### Effect of strain along [001] under uniaxial stress on the mean nearest-neighbour distance of Ca2Mg4Bi3As (Cm)

We want the strain along [001] under uniaxial stress at which Ca2Mg4Bi3As (Cm) has a mean nearest-neighbour distance of 2.888 Å, to within 0.002 Å. The runs below use MACE-MPA-0 in MACE. For this question, the choice is limited to -2.4, -1.2, 0, +1.2 and +2.4 %, since those are the only settings at which runs are possible.

The first run, at −2.4 %, gives 2.878 Å. The current value is too low, and stretching a crystal usually moves its atoms apart. This points to −1.2 % as the next setting. The run gives 2.887 Å. That meets the target within the tolerance, which ends the search after two runs.